Calculations with PBEsol in Quantum ESPRESSO 7.5 were used to determine the strain along [010] under uniaxial stress at which SrHf2PbO6 (Amm2) attains a density of 9.14 g/cm³, within 0.01 g/cm³. Only the settings -2.4, -1.6, -0.8 and 0 % are accessible in the present set of runs.

Starting from 0 %, we obtain 9.01 g/cm³. At this stage the result was too low. It is known that stretching a crystal usually lowers its density, so −0.8 % was chosen next, giving 9.06 g/cm³. From a straight line through the two most recent points, the target lies at roughly −2.08 %. At −2.4 %, the closest setting available, we obtain 9.14 g/cm³. Since this result is within the tolerance, no further runs were needed. In total, the search took three runs.